## Thickness of a film with (010) faces required for a target electron affinity in MgZn2O3 (Imm2)

The question considered is which thickness of a film with (010) faces brings the electron affinity of MgZn2O3 (Imm2) to 4.15 eV, with a tolerance of 0.03 eV. It is answered by r2SCAN calculations in the unnamed plane-wave code. The search is restricted to the computed settings, namely 4.9, 9.8, 14.7 and 19.6 Å.

At 19.6 Å, the initial calculation yields 4.22 eV. A value that is too high at the outermost setting leaves only one direction open. This was the outcome of the first run, and the search continued with 9.8 Å, which gave 4.02 eV.

The results at 9.8 Å and 19.6 Å bracket the target. A run at the intermediate setting 14.7 Å gives 4.15 eV. As the result falls within the tolerance, the search is complete.